Searching crystals of three elements for a given formation energy

Using r2SCAN+D3(BJ) in GPAW, we calculate the formation energy of 10 crystals of three elements one after the other until one reaches -0.2384 eV/atom within 0.0500 eV/atom. Before any calculation, we have the mean atomic mass of every candidate, as follows.

```
candidate  structure  mean atomic mass (u)
Sb2TeSe2        C2/m                 105.8
Mo4Se5S3          Cm                  72.9
WMo3Se8           Pm                  92.0
WTeS           P-6m2                 114.5
ZrTiS4          C2/m                  44.6
W4Te7Se           Pm                 142.3
MgTiS3          P4mm                  33.7
ZnCdSe2         P3m1                  83.9
AlB7N8          Fmm2                  13.4
Zr3TeSe5        P3m1                  88.5
```

Earlier calculations on crystals of three elements reveal a trend: the crystals with a higher mean atomic mass mostly show a higher formation energy as well. The search follows this trend. The search starts with WMo3Se8. Its formation energy is -0.6175 eV/atom. This result is too low, so we turn to a crystal with a higher mean atomic mass: Sb2TeSe2, whose mean atomic mass is 105.8 u. It gives -0.2308 eV/atom. This is the crystal the search looks for, and the search ends after two runs.